## Screening films with (010) faces for a set ionisation energy

Which of 11 films with (010) faces has an ionisation energy of 7.6 eV, within 0.1 eV? We calculate the ionisation energy with HSE06@PBE in GPAW, one candidate at a time. Before these calculations, all structures were relaxed with PBE. Earlier calculations provide the band gap of every candidate, as listed here.

```
candidate	crystal structure	film	band gap (eV)
NaBiS2(010)	Fdd2	8.8 Å	1.71
Ga3AsP2(010)	Imm2	11.8 Å	1.66
Al4As3P(010)	Cm	10.0 Å	1.52
ZnAs(010)	Pbca	3.7 Å	1.70
YTaO4(010)	P2/c	11.1 Å	6.09
Ge2SiN4(010)	P2_1/m	7.6 Å	2.11
NaNO2(010)	Imm2	11.0 Å	3.97
Al4GaAsP4(010)	Cm	3.9 Å	2.90
SrLiSbS3(010)	P2_1/c	12.4 Å	1.98
Cs3RbNa2Au6Se6(010)	–	11 Å, Na at the surface	2.28
GaAlN2(010)	Pmc2_1	16.5 Å	3.44
```

We can use what earlier results tell us about films with (010) faces. In these, the ones with a larger band gap mostly also have a higher ionisation energy, and this steers the search.

1. The search opens with Ge2SiN4(010), whose calculated ionisation energy is 6.7 eV.
2. We are too low, which points to a crystal with a larger band gap. With 3.44 eV, GaAlN2(010) fits, and it gives 6.6 eV.
3. Here the rule of thumb did not hold, since GaAlN2(010) moved the result away from the target. The band gap is only part of the picture, and the search continues. We are too low, which points to a crystal with a larger band gap. With 3.97 eV, NaNO2(010) fits, and it gives 7.6 eV.

So this crystal is the one we were searching for, and we can stop here.